The question was which of 12 crystals of the NiAs type has a volume per atom of 21.769 Å³, to within 0.400 Å³. I calculated the volume per atom for one candidate at a time with PET-OMAD-S in UPET. For guidance, the table below gives the known mean atomic mass of each candidate.

| candidate | mean atomic mass (u) |
|---|---|
| CuBi | 136.3 |
| PtSi | 111.6 |
| TiAs | 61.4 |
| PtPb | 201.1 |
| HfSi | 103.3 |
| NiSb | 90.2 |
| ZrSi | 59.7 |
| GaN | 41.9 |
| GeSn | 95.7 |
| CoS | 45.5 |
| MoP | 63.5 |
| BeTe | 68.3 |

Within crystals of the NiAs type, earlier results point to a larger volume per atom for those with a higher mean atomic mass in most cases, so I used that as a guide.

1. CoS was calculated first and gave a volume per atom of 11.861 Å³.
2. That is too low, so the next candidate had a higher mean atomic mass: CuBi, at 136.3 u. It gave 20.721 Å³.
3. Being below the target, this pointed towards a higher mean atomic mass, so I took PtPb next, with a mean atomic mass of 201.1 u, and got 21.959 Å³.

This crystal fits the target, so no further candidates needed checking.